This section describes a search for the biaxial strain in the (010) plane that brings the volume per atom of Si11Ge5 (Pm) to 20.25 Å³, with a tolerance of 0.06 Å³. All runs use PET-OMAD-S in UPET 0.3.1. Runs are possible at the following settings only: -2, -1, 0, +1 and +2 %.

The first run is made at 0 % and gives 20.76 Å³.

Because stretching a crystal usually gives it more volume and the current value is too high, -2 % is chosen for the next run. It yields 20.24 Å³.

The target is thereby met within the tolerance, so no further runs are made.